## Sr4RhSbO8 (C2/m): choice of strain along [010] under uniaxial stress for a target density

Question: which strain along [010] under uniaxial stress brings the density of Sr4RhSbO8 (C2/m) to 5.83 g/cm³, within 0.01 g/cm³? Method: PET-MAD-S 1.6 in UPET. Only 0, +0.75, +1.5 and +2.25 % can be used as settings.

The first run, at +0.75 %, gives 5.80 g/cm³.

The last result was too low. The choice of the next setting follows from the fact that stretching a crystal usually lowers its density. That setting is 0 %. It yields 5.83 g/cm³. This is within the tolerance of the target. The search ends.